Calculations with PBE in VASP 6.6.1 are used to locate the thickness of a film with (11-20) faces at which the band gap of Sr2H3I (P-3m1) reaches 3.06 eV to within 0.04 eV. Runs are limited to 4.2, 6.4, 8.5 and 10.6 Å, and no intermediate settings are available.

The first run, at 10.6 Å, gives 2.36 eV.

A value that is too low at the outermost setting leaves only one direction for the search. The next run therefore used 6.4 Å, and the value obtained was 2.66 eV.

Since the last step moved toward the target but fell short, the next setting is 4.2 Å, further along. The result is 3.07 eV.

The result is within the tolerance of the target value, so no further runs are needed.